Which of these 10 crystals of space group R3m reaches a minimum optical phonon frequency of 19.17 cm⁻¹? A miss of up to 3.00 cm⁻¹ is allowed. We compute the minimum optical phonon frequency of one candidate after another, using PET-OMat-S in UPET. Below is the bulk modulus for each candidate. These values come from earlier calculations.

<table>
<tr><th>candidate</th><th>bulk modulus (GPa)</th></tr>
<tr><td>ScAl2InN4</td><td>208.17</td></tr>
<tr><td>AuSnTeSe</td><td>55.29</td></tr>
<tr><td>CoNiPdPtSi8</td><td>144.74</td></tr>
<tr><td>ZnCdO2</td><td>102.43</td></tr>
<tr><td>MgMnTe2</td><td>37.03</td></tr>
<tr><td>Hg5Te4Se</td><td>32.54</td></tr>
<tr><td>GaIn7Sb7As</td><td>38.81</td></tr>
<tr><td>Si3Ge3PbC</td><td>73.23</td></tr>
<tr><td>CaScTlN2</td><td>80.31</td></tr>
<tr><td>CoCu4AgSn2</td><td>111.02</td></tr>
</table>

We use a rule from earlier results for crystals of space group R3m. A higher bulk modulus usually comes with a higher minimum optical phonon frequency. This guides the choice.

We begin with CaScTlN2. It gives 92.06 cm⁻¹. This is above the target. Next comes Hg5Te4Se, whose bulk modulus is lower: 32.54 GPa. It gives 17.09 cm⁻¹. So this crystal is the one sought. We stop here.